## Which share of Se replaced by S brings PbSe (rock salt) to the set Debye temperature

This search looks for the share of Se replaced by S that brings the Debye temperature of PbSe (rock salt) to 195.16 K, within 2.00 K, using SevenNet-0 in SevenNet 0.13.0. Calculations are available at 0, 25, 50, 75 and 100 % and at no other settings.

Starting at 0 %: 164.35 K. 25 % comes next, because the first run, made at an extreme setting, gave too low a value and left settings on one side only. Result: 172.57 K.

By a straight line through the last two points, the target lies at about 94 %. The run at 100 %, the closest setting available, gives 195.25 K. The search ends with this run, as the result lies within the tolerance.